Among 10 point defects in crystals that contain nitrogen, a crystal with a defect formation energy within 0.20 eV of 3.30 eV is sought. Each candidate is calculated in turn with PBEsol, using VASP. The outward shift of the neighbours of each candidate, known from earlier calculations, is listed below.

| candidate | crystal structure | defect | mean outward shift of neighbours (Å) |
|---|---|---|---|
| TiTaWN3 | P-6 | W vacancy, cell of 35 atoms | 0.07 |
| AlGaInN3 | P3m1 | N vacancy (next to 3 Ga and 1 In), cell of 23 atoms | -0.06 |
| Al2GaB3N6 | Cm | B vacancy (site 3 of 3), cell of 35 atoms | 0.43 |
| Cu2NF | P-4m2 | Cu vacancy, cell of 31 atoms | 0.02 |
| Hf4C3N | R-3m | N-on-C antisite (site 1 of 2), cell of 32 atoms | 0.01 |
| RuMoN2 | P6_3/mmc | Mo vacancy, cell of 31 atoms | 0.06 |
| HfIN | – | N vacancy, sheet, cell of 23 atoms | 0.02 |
| Ta3WN4 | P-6m2 | Ta vacancy (site 1 of 2), cell of 31 atoms | 0.06 |
| TaNbN2 | P-3m1 | N vacancy (next to 3 Nb and 3 Ta), cell of 31 atoms | -0.01 |
| Al2Ga2InN5 | Cm | Ga vacancy (site 2 of 2), cell of 29 atoms | 0.21 |

The choice is guided by earlier results for point defects in crystals that contain nitrogen, in which a larger outward shift of the neighbours mostly coincides with a higher defect formation energy.

The search begins with the Ga vacancy in Al2Ga2InN5. Its defect formation energy is 7.46 eV. This is too high, so a crystal with a smaller outward shift of the neighbours is next: the N-on-C antisite in Hf4C3N, with an outward shift of the neighbours of 0.01 Å. It gives -2.02 eV. From a straight line through the two latest results, the target corresponds to an outward shift of the neighbours of roughly 0.12 Å. Among the remaining crystals, the W vacancy in TiTaWN3 (0.07 Å) is closest. Its result is 3.28 eV. This result lies within the tolerance, so this crystal is the one looked for.